At which biaxial strain in the (001) plane does the in-plane stress of ZrFe2Si2 (I4/mmm) equal 6.7 GPa, within 0.7 GPa? Calculations with rev-vdW-DF2 in CP2K settle it. Settings are fixed in advance. They are -2.4, -1.2, +1.2 and +2.4 %, and runs are possible at these only.

At +1.2 %, the first calculation gives 3.2 GPa. The value so far is too low. It is known that more stretching needs more tensile stress. The next setting is therefore +2.4 %. It gives 6.6 GPa. The result meets the target of 6.7 GPa within the tolerance. The search stops after two runs.